For CdAg2SiSe2S2 (C2), the strain along [010] under uniaxial stress was sought at which the volume per atom equalled 23.11 Å³ to within 0.01 Å³. All runs used PBEsol in VASP 6.6.1. Runs were restricted to -1.6, -0.8, 0, +0.8 and +1.6 %.

A first calculation at +0.8 % returned 23.17 Å³. The last result was too high. The next setting, -0.8 %, was chosen on the side indicated by the fact that stretching a crystal usually gives it more volume. It gave 23.11 Å³. That value lay within the tolerance, and the search was closed.